# Locating a crystal of specified longitudinal speed of sound among crystals of space group I4/m that contain selenium

The 8 crystals of space group I4/m that contain selenium considered here are calculated one at a time with PBEsol in the unnamed plane-wave code, until one gives a longitudinal speed of sound of 3.7 km/s within 0.1 km/s.

Each candidate's mean atomic mass, known beforehand, is given in the table below.

| candidate | mean atomic mass (u) |
|---|---|
| Sr5TeSe4 | 88.2 |
| Zr5Se4 | 85.8 |
| Ti5Se4 | 61.7 |
| Sc5As4Se | 60.3 |
| Hf5Se4 | 134.3 |
| CdSn4Se5 | 98.2 |
| Nb5Se4 | 86.7 |
| Ag4TeSe5 | 95.4 |

For crystals of space group I4/m that contain selenium, earlier calculations indicate that the longitudinal speed of sound is mostly lower where the mean atomic mass is higher. The selection of candidates follows this trend.

The first candidate is Zr5Se4, with a longitudinal speed of sound of 4.5 km/s. With the result above the target, Ag4TeSe5 follows, having a mean atomic mass of 95.4 u, which is higher. Its result is 3.9 km/s. The straight line through the two most recent results meets the target at a mean atomic mass of about 98.6 u. Nearest of the rest is CdSn4Se5, at 98.2 u, with a result of 3.7 km/s. With the target of 3.7 km/s met within the tolerance, the search ends here, after three runs, with this crystal.